**Tuning the transverse strain of Zr3GeO8 (Immm) by strain along [010] under uniaxial stress**

Exercise: at which strain along [010] under uniaxial stress does the transverse strain of Zr3GeO8 (Immm) reach -0.21 %, within 0.03 %? Calculations with rigid-ion Morse in LAMMPS answer this. The search is restricted to -2, -1, +1 and +2 %, since no other settings can be run.

The first run, at -2 %, gives 0.33 %. With the value too high and given that a crystal that is stretched in one direction usually shrinks across it, the search moves to -1 %. Result: 0.16 %. By a straight line through the last two runs, the target lies at about +1.2 %. Running +1 %, the closest available, yields -0.15 %. Still short of the target in the right direction, we move further to +2 %. It yields -0.30 %. The search ends without a match: +1 % and +2 % are neighbouring settings whose results bracket -0.21 %, yet both miss the tolerance. Closest is +1 % (-0.15 %). Linear interpolation places -0.21 % at about +1.4 %.